Finding the biaxial strain in the (110) plane that sets the strain normal to the plane of ZnAl2Se4 (I-42m)

The question is at which biaxial strain in the (110) plane the strain normal to the plane of ZnAl2Se4 (I-42m) reaches -0.74 %, within 0.08 %. Calculations with r2SCAN in the unnamed code answer it. Runs are available only at -2, -1, +1 and +2 %.

At +1 %, the first run gives -0.36 %.

So far the result is too high. Because a crystal that is stretched in a plane usually gets thinner across it, the search moved to +2 %. That run gave -0.69 %.

The target of -0.74 % is reached within the tolerance. The search ends here after two runs.